The aim was to find the biaxial strain in the (0001) plane at which the volume per atom of ZnO (wurtzite) reached 11.87 Å³, within 0.02 Å³. Each run was a PBEsol calculation in GPAW 26.7.0. The calculations could be set up only at the following settings: -1.5, -0.75, 0, +0.75 and +1.5 %.

The first calculation was done at +1.5 % and gave 11.96 Å³. At this point the result was too high. It is known that stretching a crystal usually gives it more volume, so the search moved to +0.75 %. This gave 11.88 Å³. That value was close enough to 11.87 Å³, and the search stopped there, having taken two runs.